Finding the pressure that gives W2SeS3 (Cm) a chosen effective hole mass

The task is to find the pressure at which the effective hole mass of W2SeS3 (Cm) reaches 0.646 mₑ, within 0.006 mₑ. Calculations with PBE+D3(BJ) in VASP answer it. Only 0, 1, 2, 3 and 4 GPa can be used. Other settings are not available for runs.

A first calculation at 0 GPa gives 0.684 mₑ. No setting lies past the one used first. That first value was too high. The search can therefore move in one direction only. It moves to 1 GPa, which gives 0.644 mₑ. The target is met. The search ends here, after two runs. By interpolation, the setting for exactly 0.646 mₑ is about 0.95 GPa.